# Finding the shear strain between [0001] and [11-20] that gives Al2O3 (R-3c) a chosen maximum zone-centre phonon frequency without LO shift

At which shear strain between [0001] and [11-20] does the maximum zone-centre phonon frequency without LO shift of Al2O3 (R-3c) reach 763.7 cm⁻¹, to within 2.0 cm⁻¹? Calculations with PBEsol in the unnamed code are used to find out. The choice of settings is limited to 0, +1.5, +3 and +4.5 %, and no further values can be calculated.

The search starts at 0 %. The result there is 730.8 cm⁻¹. With the first run already at an end of the range and its value too low, there was just one direction left to go. Moving that way to +1.5 % gave 739.9 cm⁻¹. From the last two runs, a linear estimate places the target near +5.4 %. The run at +4.5 %, the nearest available, yields 763.2 cm⁻¹. Since this is close enough to 763.7 cm⁻¹, the search ends at this point.